Calculations with WC in Quantum ESPRESSO 7.5 are used to find, among 12 crystals that contain zirconium, one whose minimum direct gap equals 3.633 eV within 0.100 eV. One candidate is calculated at a time. The table below lists, for each candidate, the mean nearest-neighbour distance obtained in earlier calculations.

| candidate | mean nearest-neighbour distance (Å) |
|---|---|
| ZrSeO (half-Heusler) | 2.57 |
| SrZrO3 (cubic perovskite) | 2.24 |
| Zr3N4 (Fd-3m) | 2.13 |
| ZrSO (half-Heusler) | 2.48 |
| ZrTeO (half-Heusler) | 2.74 |
| ZrO2 (P4_2/mnm) | 2.10 |
| BaSrZr2O6 (P4/mmm) | 2.24 |
| ZrHfO4 (P-4m2) | 2.07 |
| BaZr2PbO6 (P4/mmm) | 2.25 |
| ZrSiO4 (I4_1/amd) | 1.71 |
| Zr2SN2 (P-3m1) | 2.26 |
| ZrTiS4 (P-4m2) | 2.47 |

Earlier results for crystals that contain zirconium show that those with a larger mean nearest-neighbour distance mostly have a smaller minimum direct gap. This guides the choice of the next candidate. The search starts with ZrTeO, which gives 0.919 eV. This result is too low. A crystal with a smaller mean nearest-neighbour distance is therefore next. This is Zr2SN2, with a mean nearest-neighbour distance of 2.26 Å. It gives 1.562 eV. Too low, so the search moves to a smaller mean nearest-neighbour distance. ZrHfO4, with 2.07 Å, gives 4.340 eV. The straight line through the two most recent results reaches the target at a mean nearest-neighbour distance of about 2.12 Å. Zr3N4, whose mean nearest-neighbour distance of 2.13 Å is nearest, yields 0.679 eV. Since the result is below target, ZrO2 is chosen for its smaller mean nearest-neighbour distance of 2.10 Å. It gives 3.588 eV. This crystal is the one that was sought, and the search ends here.